# Determination of the biaxial strain in the (0001) plane that gives Ga4Se3S (P3m1) the required maximum zone-centre phonon frequency without LO shift

This section describes a search for the biaxial strain in the (0001) plane that brings the maximum zone-centre phonon frequency without LO shift of Ga4Se3S (P3m1) to 314.54 cm⁻¹, within 1.00 cm⁻¹. All runs use SevenNet-l3i5+D3(BJ) in SevenNet. The set of admissible settings is restricted to -3.6, -2.4, -1.2 and 0 %.

An initial calculation at 0 % yields 300.32 cm⁻¹. With the first run placed at the limit of the range and its value below the target, the choice of direction is fixed. The workflow proceeds to -2.4 %, for which the result is 314.85 cm⁻¹. As this lies within the tolerance, the search terminates here. By interpolation between the runs, exactly 314.54 cm⁻¹ corresponds to a setting of approximately -2.35 %.